At which biaxial strain in the (0001) plane does the volume per atom of WC (P6_3mc) reach 12.177 Å³, within 0.020 Å³? I ran PBEsol calculations in GPAW to find out. The settings we could run are -2, -1, 0, +1 and +2 %. Nothing in between was computed.

The first calculation, at 0 %, gives 12.419 Å³.

Stretching a crystal usually gives it more volume. Given that the value is too high, -2 % is the sensible next setting, and it gives 12.171 Å³. Close enough to the target of 12.177 Å³. Done after two runs.